The maximum zone-centre phonon frequency without LO shift of BaO2 (I4/mmm) as a function of strain along [001] under uniaxial stress

For BaO2 (I4/mmm) I wanted the strain along [001] under uniaxial stress at which the maximum zone-centre phonon frequency without LO shift reaches 916 cm⁻¹, within 1 cm⁻¹. I searched for it with PBEsol calculations in Quantum ESPRESSO 7.5. The available settings are -0.75, 0, +0.75 and +1.5 %. No runs are possible between or beyond these values.

The first run, at +1.5 %, gave 905 cm⁻¹. The first run, made at the limit of the available settings, produced a value that was too low. All remaining candidates therefore lay on one side of it, and of these I took 0 %, which gave 915 cm⁻¹. Since this lies within the tolerance, no further runs were needed. The search took two runs in total.